**Biaxial strain in the (010) plane as a control parameter for the density of YScTa2O8 (P2)**

Calculations with PBEsol in GPAW are used to find the biaxial strain in the (010) plane at which the density of YScTa2O8 (P2) is 7.17 g/cm³, within 0.01 g/cm³. Only the settings -0.75, 0, +0.75 and +1.5 % are accessible to the calculations.

The search begins at -0.75 %, where the value is 7.22 g/cm³.

The current value is too high. It is known that stretching a crystal usually lowers its density. The search therefore moves to +0.75 %, which yields 7.11 g/cm³.

A straight line through the last two runs reaches the target at about -0.07 %. The nearest available setting, 0 %, gives 7.17 g/cm³.

This value meets the target of 7.17 g/cm³ within the tolerance, and no further run is needed.